At which biaxial strain in the (110) plane does the mean nearest-neighbour distance of Sc2AlN3 (I4/mmm) reach 2.0661 Å, within 0.0040 Å? We answer this with PET-OMat-S+D3(BJ) calculations in UPET. Runs are possible only at -2.4, -1.2, 0, +1.2 and +2.4 %, so the answer is limited to these settings.

At 0 %, the first result is 2.0867 Å. So far the result is too high. It is known that stretching a crystal usually moves its atoms apart. This points to -2.4 % as the next setting, which yields 2.0426 Å. A linear estimate from the last two runs puts the target near -1.1 %. We run at -1.2 %, the closest available setting, and obtain 2.0649 Å. This is within the tolerance, so the search stops here.